The question addressed here is the thickness of a film with (10-10) faces needed for the electron affinity of ZnTe (wurtzite) to reach 3.13 eV within 0.02 eV. It is answered by HSE06@PBE calculations run in GPAW 26.7.0. Before these calculations, all structures were relaxed with PBEsol. Calculations are available only at 3.7, 7.4, 11.1 and 14.8 Å.

The first run, at 11.1 Å, gives 3.06 eV.

A value below the target after one run leaves the direction open, so the next run is placed at 14.8 Å. The result is 3.12 eV.

This meets the target 3.13 eV within the tolerance, and no further run is needed.